# An estimated Vickers hardness target and a screen of crystals that contain indium

Which of these 10 crystals that contain indium has an estimated Vickers hardness of 3.8 GPa, give or take 0.1 GPa? One candidate at a time, PET-OMat-S+D3(BJ) calculations in UPET answer that. Earlier calculations give the formation energy of every candidate, listed below.

```
candidate,formation energy (eV/atom)
Ga2InP3 (P3m1),-0.3012
Al2Ga5InAs8 (Cm),-0.2897
AlGaIn4As3P3 (Cm),-0.2309
Ga5InP6 (Cm),-0.3520
Ga4InAsP4 (I-4),-0.3345
InP (R-3m),-0.1088
AlGa4In2N7 (Imm2),-0.5441
Ga4In3Sb7 (R3m),-0.0423
In7Sb3As4 (R3m),-0.0881
AlGa2In2P5 (R3m),-0.3212
```

Among crystals that contain indium, a higher formation energy mostly goes with a lower estimated Vickers hardness, at least in earlier results. That is a useful guide here.

For Ga2InP3, the first candidate, the calculation gives 6.0 GPa. That is too high, so a crystal with a higher formation energy comes next: InP, whose formation energy is −0.1088 eV/atom. It gives 4.5 GPa. To bring the value down, In7Sb3As4 is next, as its formation energy is higher (−0.0881 eV/atom). The result is 2.9 GPa. Unfortunately the search came up empty. What I have so far, combined with the rule used to pick candidates, says the wanted formation energy lies between −0.1088 eV/atom and −0.0881 eV/atom. None of the untried candidates falls in that range. Closest was InP, at 4.5 GPa.